To find the strain along [11-20] under uniaxial stress at which TiMoSeS (P3m1) has a volume per atom of 14.94 Å³, within 0.01 Å³, a series of LDA calculations was run in CP2K 2026.2. Runs can be performed at -1.5, -0.75, 0, +0.75 and +1.5 %, and at no settings in between.

We start at 0 %, where the calculation yields 14.89 Å³. At this point the result is too low. It is known that stretching a crystal usually gives it more volume. This points the search toward +1.5 %, where the value is 14.99 Å³. A linear estimate from the last two results places the target near +0.75 %, so the next run is at +0.75 %, the closest available setting. It yields 14.94 Å³. The value is close enough to the target, and the search ends after three runs.

The table below lists all runs described above, in the order in which they were made.

| strain (%) | volume per atom (Å³) |
|---|---|
| 0 | 14.89 |
| 1.5 | 14.99 |
| 0.75 | 14.94 |